Using HSE06 in the unnamed plane-wave code, we went through 12 crystals that contain caesium one candidate at a time, looking for one with a band gap of 3.07 eV, within 0.10 eV. Each candidate's formation energy is already available from earlier calculations, and we list these values here.

```
candidate     structure  formation energy (eV/atom)
CsPbBr3            Pnma                      -1.464
CsSnBr3            Pnma                      -1.342
Cs4Sn4BrCl11         Pm                      -1.492
Cs4Sn4Br5Cl7         Pm                      -1.433
Cs2Sn2Br5Cl      Pmc2_1                      -1.365
Cs4TlCl5             I4                      -1.888
CsNbO3             P4mm                      -2.519
CsIBr2             R-3m                      -1.122
CsSrBr3            Pnma                      -2.237
CsBaBr3            Pnma                      -2.295
CsGeBr3            Pnma                      -1.195
CsSnCl3            Pnma                      -1.505
```

We are guided by earlier results for crystals that contain caesium, in which a higher formation energy mostly came with a smaller band gap.

Calculating CsSnBr3 first, we find a band gap of 3.18 eV. To bring the result down, we pick a crystal with a higher formation energy, namely CsGeBr3 (-1.195 eV/atom), and obtain 3.34 eV. CsGeBr3 does not follow the rule of thumb: its result lies further from the target, so the formation energy is not the whole story. The search continues. Since the value is too high, the next candidate should have a higher formation energy. We chose CsIBr2, with -1.122 eV/atom, and found 3.02 eV. This is close enough to 3.07 eV to satisfy the tolerance, and we take this crystal as the result.